**Reaching a target density in HfTiO4 (P4/nbm) by varying the biaxial strain in the (001) plane**

At which biaxial strain in the (001) plane does the density of HfTiO4 (P4/nbm) come to 8.143 g/cm³, within 0.010 g/cm³? This is determined here by calculations with PBEsol, carried out in VASP. Runs can be performed at -2.4, -1.6, -0.8 and 0 %, and at no settings in between.

We start at 0 %, where the calculation yields 7.859 g/cm³. At this point the result is too low. It is known that stretching a crystal usually lowers its density. This points the search toward -1.6 %, where the value is 8.044 g/cm³. A straight line through the last two runs reaches the target at about -2.46 %. The nearest available setting is -2.4 %, which gives 8.139 g/cm³. The result lies within the tolerance, and the search is complete after three runs.